We search 12 crystals of space group Pmm2 for one with a mean nearest-neighbour distance of 2.681 Å, within 0.020 Å, and calculate the mean nearest-neighbour distance with MACE-MPA-0 in MACE 0.3.16 for one candidate at a time. Below, we list the mean atomic mass of each candidate, available before the search.

| candidate | mean atomic mass (u) |
|---|---|
| K2TaNbSe6 | 83 |
| Si5Pb3 | 95 |
| Fe3Ni4Pd4Pt | 85 |
| CsAlTeS | 80 |
| Al3SbAsP3 | 46 |
| ZrVCu6 | 65 |
| Ba2Hf4SnPbO12 | 75 |
| SrHgPCl | 89 |
| RbYSO | 56 |
| In3Cu3Sb2 | 97 |
| Al2Ga2PN3 | 33 |
| KNb2BiO6 | 53 |

For crystals of space group Pmm2, earlier results show that the mean nearest-neighbour distance mostly rises with the mean atomic mass, with a higher mean atomic mass giving a larger mean nearest-neighbour distance. This steers the search.

For Ba2Hf4SnPbO12, the first candidate, we get 2.164 Å. We are below the target and move to a higher mean atomic mass: In3Cu3Sb2, at 97 u, yields 2.681 Å. This crystal meets the criterion, and the search closes.